## Screening films that contain lead for a chosen ionisation energy

Our goal is to find, among 12 films that contain lead, a crystal with an ionisation energy of 6.13 eV, to within 0.06 eV. The ionisation energy is calculated with PBE in the unnamed plane-wave code, one candidate at a time.

Here is the band gap for each candidate, known from earlier calculations:

```json
[
  {"candidate": "WPbO4(001)", "crystal structure": "I4_1/a", "film": "9.2 Å", "band gap (eV)": 3.330},
  {"candidate": "CdPbSeS(11-20)", "crystal structure": "R3m", "film": "6.3 Å", "band gap (eV)": 1.655},
  {"candidate": "Ca2PbO4(010)", "crystal structure": "Pbam", "film": "14.9 Å", "band gap (eV)": 1.542},
  {"candidate": "SiGe2Pb(100)", "crystal structure": "Pmn2_1", "film": "8.4 Å", "band gap (eV)": 0.196},
  {"candidate": "Pb4SeS3(11-20)", "crystal structure": "R-3m", "film": "8.6 Å", "band gap (eV)": 1.339},
  {"candidate": "Sn4PbTe4Se(100)", "crystal structure": "I4mm", "film": "4.5 Å", "band gap (eV)": 0.998},
  {"candidate": "Pb6Te2SeS3(100)", "crystal structure": "C2/m", "film": "13.2 Å", "band gap (eV)": 0.956},
  {"candidate": "Ca3Pb2Br10(001)", "crystal structure": "–", "film": "11 Å, Pb at the surface", "band gap (eV)": 3.072},
  {"candidate": "YTaPb2O6(010)", "crystal structure": "Amm2", "film": "6.2 Å", "band gap (eV)": 3.308},
  {"candidate": "PbS(001)", "crystal structure": "rock salt", "film": "12.1 Å", "band gap (eV)": 1.366},
  {"candidate": "SnPbSe2(11-20)", "crystal structure": "R-3m", "film": "4.3 Å", "band gap (eV)": 1.300},
  {"candidate": "Sr3Ca2PbCl12(11-20)", "crystal structure": "–", "film": "8 Å, Ca at the surface", "band gap (eV)": 3.975}
]
```

Earlier results give a useful rule for films that contain lead: where the band gap is larger, the ionisation energy is mostly higher as well. We let this guide the choice.

We start with SiGe2Pb(100), and its ionisation energy comes out as 4.60 eV. With the value below the target, Ca3Pb2Br10(001) is tried next for its larger band gap of 3.072 eV. The result is 6.14 eV. This is the crystal we were looking for, so the search ends here.